The aim is to find the share of Mn replaced by Fe at which Mn3Co2Ni7 (P2/m) has a formation energy of -0.132 eV/atom to within 0.002 eV/atom, using r2SCAN in the unnamed plane-wave code. Only 0, 33.3, 66.7 and 100 % can be used as settings for the runs.

At 100 % the result is -0.119 eV/atom. Starting from an extreme setting gave a value above the target. That leaves only the settings on one side, and 33.3 % comes next, at -0.144 eV/atom. The last two points, joined by a straight line, meet the target at about 65 %. We used 66.7 %, the nearest setting, which gives -0.131 eV/atom. This is close enough to -0.132 eV/atom, and the search ends after three runs.